At which biaxial strain in the (001) plane does the mean nearest-neighbour distance of Ta3NbN4O4 (Cm) reach 1.955 Å, within 0.001 Å? Calculations with r2SCAN in VASP answer this. The choice of setting is restricted to 0, +1, +2 and +3 %.

Starting at +1 % gives 1.948 Å.

With the value too low and given that stretching a crystal usually moves its atoms apart, the next run uses +2 %. It gives 1.955 Å. This meets the target within the tolerance, and no further runs are needed.